This section identifies which of 12 crystals that contain antimony has an isotopically pure lattice thermal conductivity at 300 K of 8.8 W/(m K), within 2.0 W/(m K). We calculated candidates one by one with PBEsol in VASP.

For each candidate, the transverse speed of sound is known from earlier calculations, as shown in the following table.

| candidate | structure | transverse speed of sound (km/s) |
|---|---|---|
| Al2GaSb2As | Cm | 2.674 |
| Al2BSbP2 | P3m1 | 3.907 |
| Ga3Sb2P | Imm2 | 2.638 |
| LaPtSb | half-Heusler | 1.836 |
| AlGa2Sb2As | Imm2 | 2.586 |
| ScPtSb | half-Heusler | 2.488 |
| YNiSb | half-Heusler | 2.922 |
| Al4SbP3 | P-43m | 3.665 |
| GaB2SbAs2 | I-4m2 | 3.598 |
| Al3Ga3Sb5As | P3m1 | 2.494 |
| In3Sb2P | Imm2 | 2.075 |
| Al3Sb2As | P3m1 | 2.766 |

We guided the choice by a trend seen in earlier results for crystals that contain antimony. Those with a higher transverse speed of sound mostly show a higher isotopically pure lattice thermal conductivity at 300 K.

1. LaPtSb was calculated first. It gives 1.3 W/(m K).
2. To raise the result, we chose In3Sb2P, whose transverse speed of sound is higher (2.075 km/s). This gives 10.0 W/(m K).

This is the crystal that was sought.